This example shows how to search 11 crystals that contain phosphorus for a density of 5.576 g/cm³, to within 0.100 g/cm³, by calculating the density of one candidate at a time with AM05 in SIESTA.

We can make use of the mean atomic mass, which is known for every candidate and given in this table.

| candidate | mean atomic mass (u) |
|---|---|
| AlGa3Sb3P (Cm) | 79.1 |
| CoP (NiAs type) | 45.0 |
| AlGa3SbP3 (R3m) | 56.4 |
| ScPO4 (I4_1/amd) | 23.3 |
| Ga2SbP (Cm) | 73.0 |
| GaTlAsP (Pmm2) | 95.0 |
| Ga4SbAsP2 (Cm) | 67.2 |
| NiPO3 (R3m) | 27.5 |
| Al5AsP4 (R3m) | 33.4 |
| KMgP (P4/nmm) | 31.5 |
| In4As3P (Pmm2) | 89.4 |

Earlier results for crystals that contain phosphorus show that those with a higher mean atomic mass mostly have a higher density. We use this to guide our choice.

The first candidate is CoP. Its density comes out as 6.453 g/cm³.

We are above the target, so we go to KMgP, whose mean atomic mass is lower at 31.5 u. This gives 2.091 g/cm³.

That falls short of the target, so we choose a candidate with a higher mean atomic mass, namely Al5AsP4 at 33.4 u. The calculation gives 2.608 g/cm³.

It is worth pausing to see why we stop here. The guiding rule, together with what we have calculated, tells us that mean atomic mass ought to lie between 33.4 u and 45.0 u. When we check the remaining candidates, none of them does. The best result we obtained was for CoP, at 6.453 g/cm³, after three runs in all.